The target is a band gap of 1.25 eV, within 0.07 eV. The candidates are 13 crystals that contain selenium. Each is calculated in turn with LDA in CP2K 2026.2. The structures used here come from a relaxation with HSE06. We already know the mean atomic mass of every candidate. The table lists these values.

| candidate | mean atomic mass (u) |
|---|---|
| Mg2CdSeS2 (Cmc2_1) | 50.7 |
| YBi3Se2O4 (Amm2) | 93.8 |
| ZnSe (zinc blende) | 72.2 |
| Ag2HgGeSe2S2 (Fmm2) | 88.9 |
| CuSeCN (R3m) | 42.1 |
| YBiSeO2 (Cmcm) | 81.8 |
| Cu4Se3C4SN4 (R3m) | 39.2 |
| CdAg2GeSe2S2 (Fmm2) | 77.9 |
| Zn2HgSe3 (P1) | 94.7 |
| Cd3Hg2SeS4 (I-4m2) | 94.6 |
| MgAg2GeSe2S2 (Fmm2) | 66.8 |
| Mg6Te5Se (C2/m) | 71.9 |
| Y3BiSe2O4 (Amm2) | 69.8 |

The choice rests on earlier results for crystals that contain selenium. There, a higher mean atomic mass mostly comes with a smaller band gap.

The search begins with Cu4Se3C4SN4. It gives 1.72 eV.

This is too high. So a crystal with a higher mean atomic mass comes next. That is Mg2CdSeS2, with a mean atomic mass of 50.7 u. It gives 2.00 eV.

The value for Mg2CdSeS2 moved further from the target. The tendency with mean atomic mass does not hold here. The search proceeds. Since the value lay above the target, the next candidate was Y3BiSe2O4, which has a higher mean atomic mass of 69.8 u, and its calculation returned 1.53 eV.

Draw a straight line through the last two points. It meets the target near a mean atomic mass of 81.2 u. YBiSeO2 is closest, at 81.8 u, and yields 1.28 eV.

The result meets 1.25 eV. So this crystal is the answer.